The task for NiSi (Pnma) is to find the pressure that brings its density to 6.35 g/cm³, within 0.02 g/cm³, using r2SCAN calculations in the unnamed plane-wave code. Only -2, -1, 0, 0.3, 0.7, 1.5, 3, 5 and 10 GPa are available as settings for the runs.

The search starts at 0 GPa, which gives 6.05 g/cm³.

With the value too low and the fact that pressure raises the density, 0.7 GPa is the next setting to run. It yields 6.07 g/cm³.

From the last two runs, a linear estimate gives roughly 10.50 GPa. The closest setting that can be run is 10 GPa, and it yields 6.36 g/cm³.

That is within tolerance, so the search stops here.

Below is the full list of runs, kept in the order in which they were done.

| pressure (GPa) | density (g/cm³) |
|---|---|
| 0 | 6.05 |
| 0.7 | 6.07 |
| 10 | 6.36 |